Finding the pressure at which RbPbI2Br (Pmmm) reaches a target mean nearest-neighbour distance

The task is set for RbPbI2Br (Pmmm). At which pressure does its mean nearest-neighbour distance come to 3.20 Å, within 0.01 Å? Calculations with PBEsol in GPAW are used to answer this. No settings other than 0, 1.5, 3 and 6 GPa can be used for the runs.

A first run at 0 GPa gives 3.26 Å.

The present value is too high. The side to search is set by a known relation: pressure usually brings the atoms closer together. Accordingly 3 GPa is used. It yields 3.14 Å.

A straight line through the last two runs reaches the target at about 1.5 GPa. The nearest available setting is 1.5 GPa. It gives 3.19 Å.

With this, the tolerance is met after three runs. No further runs are made.

All runs described above are listed below in the order in which they were made.

| pressure (GPa) | mean nearest-neighbour distance (Å) |
|---|---|
| 0 | 3.26 |
| 3 | 3.14 |
| 1.5 | 3.19 |